**Finding the biaxial strain in the (100) plane that brings Fe3Co2Pd5 (C2/m) to a chosen density**

We look for the biaxial strain in the (100) plane that brings the density of Fe3Co2Pd5 (C2/m) to 10.00 g/cm³, within 0.01 g/cm³, using SevenNet-l3i5 calculations in SevenNet. Each candidate setting must come from this list: -0.8, 0, +0.8 and +1.6 %.

At 0 %, the calculation returns 9.91 g/cm³. The value so far is too low. Since stretching a crystal usually lowers its density, the next run moves to -0.8 %, which gives 10.00 g/cm³. That is within the tolerance, so the search stops here.